The aim of this series of runs is to find the biaxial strain in the (001) plane at which the volume per atom of Al3Ga3In2N8 (Pm) reaches 11.842 Å³, within 0.010 Å³. Each run is a PET-OMAD-S calculation in UPET. Runs can be carried out at -1.5, -1, -0.5 and 0 % and at no other settings.

At -0.5 %, the starting point, the calculation yields 11.930 Å³. The result up to here was too high. Given that stretching a crystal usually gives it more volume, the appropriate next setting was -1 %, and it gave 11.841 Å³. With this the search was complete, since the result is within the tolerance.